At which biaxial strain in the (001) plane does the volume per atom of Sn2SeS (Amm2) come to 24.999 Å³, within 0.040 Å³? I used rev-vdW-DF2 calculations in Quantum ESPRESSO 7.5 to find out. The answer has to come from runs at -1.5, -1, -0.5 and 0 %, as I cannot run at any other setting.

A first calculation at −1 % gives 25.119 Å³. So far the value is too high. Since stretching a crystal usually gives it more volume, I moved to −1.5 %, which gives 24.915 Å³. No available setting meets the target. The results for the neighbouring settings −1.5 % and −1 % enclose 24.999 Å³, yet both fall outside the tolerance. I list −1.5 % as the closest, with 24.915 Å³, and linear interpolation between the two gives about −1.29 %.